## Debye temperature as a selection criterion for crystals of space group Immm

Among 10 crystals of space group Immm we look for a crystal whose Debye temperature is 533.96 K to within 10.00 K. Each candidate is calculated separately with PET-OMat-S, using UPET 0.3.1.

The table below gives the mean nearest-neighbour distance of every candidate, taken from earlier calculations.

```
candidate	mean nearest-neighbour distance (Å)
Mg3NiC4	1.820
Hf3Ti4N7	2.157
KNa2Cl3	2.867
Ni2W3	2.623
Zr3HfO8	2.104
MnNi5PtRu	2.537
Zr4NbN5	2.274
NiRu2	2.607
W2MoSi6	2.608
Ni6Pd	2.464
```

For crystals of space group Immm, earlier results suggest that a larger mean nearest-neighbour distance usually comes with a lower Debye temperature, so the choice follows that trend. The search begins with Ni2W3, and the result is 300.53 K. The result is below the target. The next candidate should have a smaller mean nearest-neighbour distance, and Zr3HfO8 (mean nearest-neighbour distance 2.104 Å) gives 533.35 K. Since this value is within the tolerance of the target, the crystal is the one sought, found after two runs.